### Setting the volume per atom of GaHgSe2 (I4/mcm): a search over pressure

GaHgSe2 (I4/mcm): the pressure is sought at which the volume per atom equals 22.85 Å³ within 0.20 Å³. Runs use r2SCAN in GPAW. The available settings are limited to 0, 2, 4, 6 and 8 GPa.

The first run, at 0 GPa, gives 24.70 Å³. The value is too high. Since pressure lowers the volume per atom, the next setting is 2 GPa, which gives 23.36 Å³. Not far enough yet. Continuing in the same direction to 6 GPa: 21.60 Å³. By a linear estimate the target lies at about 3.2 GPa. The next run is at the nearest available setting, 4 GPa: 22.40 Å³. Result: no suitable setting. The target, 22.85 Å³, is bracketed by 2 GPa and 4 GPa, which are adjacent among the available settings. Neither is within tolerance. The nearest value, 22.40 Å³, comes from 4 GPa. Interpolating linearly gives about 3.1 GPa.